### Tuning the volume per atom of MgTe (wurtzite) through the pressure

For MgTe (wurtzite), the pressure is to be found at which the volume per atom comes to 30.944 Å³, with a tolerance of 0.100 Å³. The runs are done with rSCAN in VASP 6.6.1. No settings other than 0, 1, 2, 3 and 4 GPa are accessible for the runs.

The first run is made at 0 GPa, and 33.771 Å³ is obtained.

It is known that pressure lowers the volume per atom. With the current value too high, the search was therefore moved to 2 GPa, which gave 32.165 Å³.

Since the last step was in the right direction but too small, 3 GPa is calculated next, yielding 31.492 Å³.

The last two runs are joined by a straight line, which meets the target at about 3.8 GPa. The nearest setting, 4 GPa, gives 30.883 Å³.

The target of 30.944 Å³ is reached within the tolerance. No further settings were tried.